# Crystals of four elements screened for a target density

Among 13 crystals of four elements, one is sought with a density of 3.16 g/cm³, within 0.30 g/cm³. Since each density must be calculated with CHGNet 0.3.0 in the chgnet package, the candidates are taken one by one. The following table gives the known mean atomic mass of every candidate.

| candidate | structure | mean atomic mass (u) |
|---|---|---|
| TaNb2VO10 | Pm | 41.26 |
| Sr2MnSiO6 | P-3m1 | 35.43 |
| Al4CN2O | I-42m | 20.49 |
| Na5CoSO2 | P4/mmm | 26.44 |
| Al3InAs2P2 | Pmm2 | 50.94 |
| TaIr2RuO8 | Cmm2 | 66.20 |
| Sr3FeMoO7 | I4mm | 43.89 |
| K2NaScF6 | Fm-3m | 26.01 |
| TiCrCN | Cm | 31.47 |
| K2NaInF6 | Fm-3m | 33.00 |
| CrFePdPt | Pmm2 | 102.34 |
| TaNbAg2O6 | R3 | 58.56 |
| La2TiNiO6 | Fm-3m | 48.04 |

In earlier results for crystals of four elements, the mean atomic mass and the density mostly rise together: a higher mean atomic mass goes with a higher density. This is used to select the next candidate. The first candidate is Sr2MnSiO6, and its density comes out as 4.71 g/cm³. This is too high, so a crystal with a lower mean atomic mass is chosen next: K2NaScF6, with a mean atomic mass of 26.01 u. It gives 2.71 g/cm³. A linear estimate from the last two results suggests a mean atomic mass of about 28.13 u. The closest remaining candidate is Na5CoSO2, at 26.44 u, which yields 2.31 g/cm³. For Na5CoSO2, the value moved away from the target, contrary to the rule of thumb. Evidently the mean atomic mass does not decide the outcome alone, and the search goes on. Since the value lies below the target, K2NaInF6 follows, with its higher mean atomic mass of 33.00 u. It yields 3.30 g/cm³. Since this is within the tolerance, this crystal is the one that was looked for.